**Screening crystals that contain indium for a target longitudinal speed of sound**

Using the unnamed code with PBEsol, 14 crystals that contain indium are screened one at a time for a longitudinal speed of sound of 4.7 km/s, within 0.1 km/s. From earlier calculations, the volume per atom of each candidate is:

| candidate | structure | volume per atom (Å³) |
|---|---|---|
| In5AsP3N | R3m | 23.836 |
| GaInAg2TeSe3 | P1 | 27.089 |
| AlGa2InS6 | R3 | 18.656 |
| CaIn2O4 | spinel | 14.211 |
| AlIn4Sb5 | R3m | 33.490 |
| AlInCu2O4 | P-3m1 | 11.731 |
| In4SbP3 | R3m | 27.548 |
| KMg2InS4 | I-42m | 24.574 |
| In5SbAs3P | R3m | 28.853 |
| In3Bi2P | P3m1 | 33.443 |
| YInCu2 | Heusler | 17.469 |
| Sc3Al3In5BN12 | P31m | 12.841 |
| Ga3In2N5 | R3m | 12.981 |
| ScInO3 | R-3 | 12.124 |

Earlier results for crystals that contain indium show that those with a larger volume per atom mostly have a lower longitudinal speed of sound. This guides the choice of candidates. First up is In4SbP3, at 4.2 km/s. Since the result falls short, In5AsP3N is chosen for its smaller volume per atom of 23.836 Å³. Result: 4.5 km/s. That is too low, so a crystal with a smaller volume per atom is next: AlGa2InS6, with a volume per atom of 18.656 Å³. It gives 5.7 km/s. Search status: closed without a match. Based on the results so far and the rule guiding the search, the wanted crystal should have a volume per atom between 18.656 Å³ and 23.836 Å³. None of the untried candidates falls in that range. The closest result was that of In5AsP3N, at 4.5 km/s.